### Selection of a crystal of prescribed minimum direct gap from crystals that contain silicon

Objective: one of 12 crystals that contain silicon with a minimum direct gap of 1.4 eV, to within 0.2 eV. Method: r2SCANh in VASP 6.6.1, one candidate per run. The calculations used structures relaxed at the HSE06 level. The following table lists the known mean atomic mass of each candidate.

```
candidate          mean atomic mass (u)
ZrSiO4 (F-43m)                    30.55
SiSn (P6_3mc)                     73.40
TiSiO4 (F-43m)                    23.32
Sr3SiO (Imma)                     61.39
HfSiO4 (F-43m)                    45.10
BaSiF6 (R-3m)                     34.93
Si3Sn3N8 (Pm)                     39.46
SiGe (P6_3mc)                     50.36
Si2Bi2O7 (Fd-3m)                  53.28
Cu2HgSiS4 (I-42m)                 60.50
Ru4Si3Ge (R3)                     70.15
ZnAg2SiS4 (I-4)                   54.68
```

Among crystals that contain silicon, previous calculations indicate that those with a higher mean atomic mass mostly have a smaller minimum direct gap, which is used to select the next candidate. For Sr3SiO, the first candidate, the calculated minimum direct gap is 0.8 eV. The value falls short of the target. Cu2HgSiS4, whose mean atomic mass is lower at 60.50 u, is calculated next. It gives 1.4 eV. As this result lies within tolerance of the target value, this crystal is the one sought.